This workflow looks for the strain along [100] under uniaxial stress that brings the uniaxial stress of Ti2TaNbAl12 (Pmmm) to 0.39 GPa, with a tolerance of 0.08 GPa. The calculations use SevenNet-l3i5 in SevenNet. The set of settings for which runs can be carried out is fixed to -2, -1, +1 and +2 %.

The search starts at -2 %, where the result is -0.81 GPa. The current result is too low. Since more stretching needs more tensile stress, the next setting is chosen on the side that corrects this, which is +1 %. It gives 0.43 GPa. That is close enough to the target of 0.39 GPa, and the search stops after two runs. Interpolating the results gives about +0.90 % as the setting where exactly 0.39 GPa would be reached.